### Finding the share of Se replaced by S that gives PbSe (rock salt) a set longitudinal speed of sound

We sought the share of Se replaced by S at which the longitudinal speed of sound of PbSe (rock salt) reached 3.343 km/s to within 0.020 km/s, using r2SCAN calculations in the unnamed plane-wave code. The available runs covered 0, 25, 50, 75 and 100 % and no other settings.

At 100 %, the first result was 3.656 km/s. With the first run at one end of the range and its value too high, the remaining settings all lay on one side. We ran 75 % next and obtained 3.567 km/s. Moving further in the same direction, we ran at 50 % and obtained 3.484 km/s. From a straight line through the last two points, the target lay at about 8 %. The run at 0 %, the nearest setting, gave 3.339 km/s. This met the target of 3.343 km/s within the tolerance after four runs in total.